Among 12 crystals that contain selenium, which one has a density of 5.48 g/cm³ (within 0.10 g/cm³)? We compute candidates singly with LDA in VASP. The table below lists the known mean atomic mass of each candidate.

```
candidate           mean atomic mass (u)
Cu2HgSnSe4 (I-4)                    95.3
ZrSeS (P-6m2)                       67.4
LiY3Se2S3 (P-62m)                   58.6
Na2Cu2TeSe (P4mm)                   63.3
Ge2SnTe2Se (P3m1)                   99.7
InAuSe2 (I4/mcm)                   117.4
Mg3Zn2CdSe6 (P3m1)                  65.8
SnSeS (P-3m1)                       76.6
Zn2HgSeS2 (Cm)                      79.1
Cd4TeSe3 (Cm)                      101.8
Na2Bi2SeS3 (Imm2)                   79.9
HfReSe2S2 (P-6m2)                   97.8
```

For crystals that contain selenium, earlier results link a higher mean atomic mass mostly to a higher density. We pick candidates with this in mind.

Cd4TeSe3 comes first. Its density is 5.88 g/cm³. We need a lower mean atomic mass and take HfReSe2S2, with 97.8 u. It returns 8.09 g/cm³. HfReSe2S2 goes against the rule of thumb and moves away from the target. The mean atomic mass alone does not decide, and we go on. Since the value is too high, we choose ZrSeS, with a lower mean atomic mass of 67.4 u, and obtain 5.05 g/cm³. A straight line through the last two results places the target at a mean atomic mass of about 71.7 u. Among the remaining candidates, SnSeS comes nearest, with 76.6 u, and gives 5.48 g/cm³. This meets the target 5.48 g/cm³, so this crystal is the one we look for. The search ends after four runs.